Screening crystals of space group C2/m for a given formation energy

The aim is to find which of 11 crystals of space group C2/m has a formation energy of −1.909 eV/atom, within 0.070 eV/atom. The formation energy is calculated with PBEsol in Quantum ESPRESSO 7.5, one candidate at a time.

The table below lists the mean nearest-neighbour distance of each candidate, taken from earlier calculations.

```
candidate     mean nearest-neighbour distance (Å)
Sc3GaN4                                    2.1840
MgV2O6                                     1.7358
WP2                                        2.3775
Ti3SiSe8                                   2.4785
YScAl2N4                                   2.1077
BaSb2                                      3.1794
TaNb4N5                                    2.1543
Na3Li3Br2Cl4                               2.6141
ScBiN2                                     2.2610
Y6ScGaN8                                   2.3361
Li5TaO5                                    1.9552
```

Among crystals of space group C2/m, a larger mean nearest-neighbour distance has mostly gone with a higher formation energy in earlier results, and the search makes use of this.

1. The calculation for Ti3SiSe8, the first candidate, gives −0.795 eV/atom.
2. This is too high, so the next candidate should have a smaller mean nearest-neighbour distance: Li5TaO5, with 1.9552 Å. It gives −2.400 eV/atom.
3. Drawing a straight line through the two most recent results points to a mean nearest-neighbour distance near 2.1153 Å. Among the crystals left, YScAl2N4, at 2.1077 Å, is nearest, and its result is −1.515 eV/atom.

The search ended without a match. Judging from the results so far and the rule that guided the search, the sought crystal should have a mean nearest-neighbour distance between 1.9552 Å and 2.1077 Å, but none of the untried candidates falls in that range. The closest result, −1.515 eV/atom, belonged to YScAl2N4.